# A target shear modulus among crystals of space group P-3m1

The goal is to find, among 12 crystals of space group P-3m1, a crystal whose shear modulus is 30 GPa to within 1 GPa. The shear modulus was computed with rVV10 in the unnamed plane-wave code, candidate by candidate. These are the mean nearest-neighbour distance values from earlier calculations, one per candidate:

```
candidate	mean nearest-neighbour distance (Å)
FeH2O2	1.2114
ZrSn3S8	2.6141
Sc2Ge2Se3S2	2.7151
In2Ge2Te5	2.9816
YI	3.1391
TaWSe4	2.6032
Ge2Sb2Se5	2.8542
PtSnS4	2.5263
Ge2Sb2Te5	3.0462
VCrTe4	2.7332
PtTeSe	2.6653
NbTeSe	2.7256
```

Looking at earlier results for crystals of space group P-3m1, those with a larger mean nearest-neighbour distance tend to have a lower shear modulus. I used that to pick candidates. The first calculation is for TaWSe4. It gives 27 GPa. Since the result is below the target, I picked a crystal with a smaller mean nearest-neighbour distance, PtSnS4 with 2.5263 Å, and got 26 GPa. PtSnS4 went in the opposite direction to what the mean nearest-neighbour distance suggested, so the mean nearest-neighbour distance is only a rough guide. Since the result is below the target, I picked a crystal with a smaller mean nearest-neighbour distance, FeH2O2 with 1.2114 Å, and got 30 GPa. This crystal fits 30 GPa, which means the search is over after three runs.